This entry follows a search among 10 crystals that contain arsenic for a density of 5.1 g/cm³, to within 0.1 g/cm³. Each candidate was calculated in turn with r2SCAN in VASP.

For each candidate the mean atomic mass is already known. It is listed here.

| candidate | structure | mean atomic mass (u) |
|---|---|---|
| Ga4SbAs2N | Pmm2 | 70.6 |
| Al6As3P2N | P31m | 38.6 |
| Ag6AsPTe8 | Pm | 110.9 |
| ScAl2GaAs4 | I4/mmm | 58.5 |
| Ga3SbAsP | Imm2 | 72.8 |
| Al3InAs3P | Pm | 56.4 |
| HgSbAsO6 | P312 | 54.8 |
| In6Sb2As2PN | Cm | 93.9 |
| TmAs | rock salt | 121.9 |
| Al2In3As3P2 | Cm | 68.5 |

The choice is guided by earlier results for crystals that contain arsenic. In these, crystals with a higher mean atomic mass mostly also have a higher density. The search begins with Ga4SbAs2N, which gives 5.6 g/cm³. Since the value is too high, the next candidate should have a lower mean atomic mass. That is ScAl2GaAs4, at 58.5 u, and it yields 5.1 g/cm³. This crystal meets the target of 5.1 g/cm³ and is the one we wanted. The search took two runs.